What pressure brings MgZn2O3 (P3m1) to the wanted lattice parameter a

Problem: find the pressure for which the lattice parameter a of MgZn2O3 (P3m1) is 3.1783 Å, within 0.0020 Å. Method: calculations with rigid-ion Morse, carried out in LAMMPS 22 Jul 2025. Only the settings 0, 2, 4 and 6 GPa are available for the runs, so the answer has to be one of these.

We start at 0 GPa. The result is 3.2195 Å. It is known that pressure usually shortens the lattice parameters. Since the value so far is too high, this points the search toward 2 GPa, and that setting gives 3.2048 Å.

The linear estimate from the last two runs is about 5.6 GPa. The closest setting we can use is 6 GPa, and there the result is 3.1785 Å. This meets the target of 3.1783 Å within the tolerance, and the search ends.

The table below lists every run described above, in the order in which it was made.

<table>
<tr><th>pressure (GPa)</th><th>a (Å)</th></tr>
<tr><td>0</td><td>3.2195</td></tr>
<tr><td>2</td><td>3.2048</td></tr>
<tr><td>6</td><td>3.1785</td></tr>
</table>